### Tuning the density of NiPdSiGe (Pmn2_1) by biaxial strain in the (001) plane

The biaxial strain in the (001) plane giving NiPdSiGe (Pmn2_1) a density of 8.06 g/cm³ (within 0.01 g/cm³) is sought. Each run uses PBEsol in GPAW. Runs are available only at -3, -2, -1 and 0 %.

Run 1, at -1 %: 8.00 g/cm³. Value so far is too low. Since stretching a crystal usually lowers its density, the next setting is -2 %, which gives 8.07 g/cm³. This is within the tolerance around the target of 8.06 g/cm³, so the search ends here after two runs. Exactly 8.06 g/cm³ would lie near -1.86 %, interpolating between the runs.